The search covers 11 films that contain phosphorus, of which one with an electron affinity of 3.82 eV, to within 0.05 eV, is required. Each candidate is calculated individually with PBE0@PBE in GPAW. The geometries were not optimised in this step, having previously been relaxed with PBE.

The table below lists the band gap of each candidate, taken from earlier calculations.

| candidate | crystal structure | film | band gap (eV) |
|---|---|---|---|
| Al8SbAs4P2N(11-20) | – | 8 Å, N at the surface | 2.6 |
| Ga3As2P(100) | Imm2 | 4.0 Å | 3.1 |
| SrZnPF(100) | P4/nmm | 8.1 Å | 2.7 |
| AlGa3BP5(100) | – | 9 Å, B at the surface | 2.2 |
| Al2AsP(010) | Cm | 11.9 Å | 2.5 |
| Al2GaB3P3N3(10-10) | P31m | 9.6 Å | 3.0 |
| GaP(110) | zinc blende | 15.6 Å | 2.5 |
| AlPO4(100) | I-4 | 7.6 Å | 6.3 |
| AlGa4P5(100) | Imm2 | 7.8 Å | 2.7 |
| GaInP2(11-20) | R3m | 4.1 Å | 3.3 |
| Ga3In2P5(100) | Imm2 | 6.0 Å | 1.9 |

In earlier results for films that contain phosphorus, the band gap and the electron affinity mostly move in opposite directions, those with a larger band gap having a smaller electron affinity. This serves as a guide to the choice.

1. For Ga3As2P(100), the first candidate, the calculation yields 3.00 eV.
2. Since the value falls short of the target, the next candidate should have a smaller band gap. The choice falls on Ga3In2P5(100) (1.9 eV), which gives 4.21 eV.
3. A straight line through the preceding two results meets the target at a band gap of approximately 2.3 eV. The candidate closest to this is AlGa3BP5(100), with 2.2 eV, and it yields 4.06 eV.
4. Since the value exceeds the target, the next candidate should have a larger band gap. The choice falls on Al8SbAs4P2N(11-20) (2.6 eV), which gives 3.40 eV.
5. The result lies below the target. A candidate with a smaller band gap is therefore selected, namely Al2AsP(010), at 2.5 eV, and its calculation yields 3.85 eV.

This crystal thus satisfies the criterion, and the search ends here.